Target: a band gap of 1.991 eV for MgZnO2 (P-4m2), give or take 0.002 eV. The setting to find is the biaxial strain in the (100) plane. Calculations are done with RPBE in Quantum ESPRESSO. The available settings are -1.2, 0, +1.2 and +2.4 %. There are no runs at any other setting.

At 0 %, the result is 1.985 eV. Too low, and one run alone gives no direction. At +1.2 % the result is 1.897 eV. That step went the wrong way, so next is -1.2 %, on the other side. It gives 1.991 eV. This lies within the tolerance of the target, and the search is done.